At which share of K replaced by Na does K2Te (antifluorite) have a density of 2.87 g/cm³, within 0.02 g/cm³? The calculations below, done with SCAN in VASP 6.6.1, answer this. Settings other than 0, 25, 50, 75 and 100 % cannot be run.

At 100 %, the first run gives 3.00 g/cm³. With the first run at the limit of the range giving a value that was too high, every remaining setting lies on one side of it. Next in line was 50 %, which gave 2.70 g/cm³.

From a straight line through the last two points, the target falls at about 78 %. At 75 %, the nearest setting, the result is 2.87 g/cm³. The result is within the tolerance. The search is finished after three runs.